# Searching crystals that contain carbon for a given formation energy

Task: search 12 crystals that contain carbon for a formation energy of 1.278 eV/atom within 0.090 eV/atom, running PBE+D3(BJ) in CP2K for one candidate at a time.

Each candidate's mean atomic mass is available from the start:

| candidate | mean atomic mass (u) |
|---|---|
| Ba3C (P6_3/mcm) | 106 |
| Si4GeC3 (Amm2) | 28 |
| AlGaCO (Pm) | 31 |
| PbCO4 (I4_1md) | 47 |
| GePb3C2 (P3m1) | 120 |
| GePb4C3 (Amm2) | 117 |
| Si3GeSnC3 (P3m1) | 39 |
| Si2GeC (R3m) | 35 |
| Sn2C (I4_1/amd) | 83 |
| NaH4C3N3O4 (P-1) | 11 |
| LiAlH2CO5 (Imma) | 13 |
| Ge5Sn2C5 (Pm) | 55 |

Earlier results for crystals that contain carbon show that a higher mean atomic mass mostly goes with a higher formation energy. This guides the choice.

The first candidate is NaH4C3N3O4, with a formation energy of −0.882 eV/atom. This is too low, so a crystal with a higher mean atomic mass comes next: Ba3C, with a mean atomic mass of 106 u. It gives 0.365 eV/atom. Too low, so the next pick has a higher mean atomic mass: GePb3C2, 120 u, giving 1.248 eV/atom. This is the one looked for. It agrees with 1.278 eV/atom within the tolerance.